Our goal here: a minimum direct gap of 0.722 eV for Ge (P4_32_12), within 0.010 eV, by choosing the right biaxial strain in the (100) plane. All runs are done with r2SCAN in VASP. You can pick from -1.5, 0, +1.5 and +3 %, and no other settings are possible for the runs.

We start at +3 % and get 0.463 eV. The first run, at the outermost setting, gave a value that is too low. With that, the search can only move in one direction. Next comes +1.5 %, with a result of 0.598 eV. A linear estimate from the last two runs points to about +0.1 %. We take 0 %, the closest available setting, and get 0.717 eV. This value is close enough to the target, and we stop after three runs.